Which of 11 crystals of space group Pm has a shear modulus of 38.6 GPa, within 4.0 GPa? The shear modulus is calculated for one candidate at a time, with MACE-MPA-0 in MACE 0.3.16.

The volume per atom of each candidate is known from earlier calculations. The table below lists them.

| candidate | volume per atom (Å³) |
|---|---|
| AlGa7Sb2P6 | 23.0 |
| NiPt3Si2Ge2 | 15.2 |
| HfCoNi2Si4 | 13.2 |
| ZnCd2NiSe4 | 25.5 |
| Mn2Fe2CoNiPt2 | 13.0 |
| TiTaWN3 | 10.2 |
| HfTiSiGeO8 | 10.2 |
| Si4GePbN8 | 12.0 |
| Na10In2Se7S | 26.8 |
| NiPdIr2Ge4 | 15.5 |
| PdPt2IrSi4 | 14.9 |

Earlier results for crystals of space group Pm show a trend. Those with a larger volume per atom mostly have a lower shear modulus. This guides the choice of the next candidate.

First: NiPt3Si2Ge2. Result: 57.0 GPa.

The value is too high, so the search moves to a larger volume per atom. NiPdIr2Ge4 has 15.5 Å³, and its result is 56.5 GPa.

The result is above the target. AlGa7Sb2P6 has a larger volume per atom (23.0 Å³) and is tried next. It gives 36.4 GPa.

The target was 38.6 GPa. This crystal meets it. No further candidates are needed.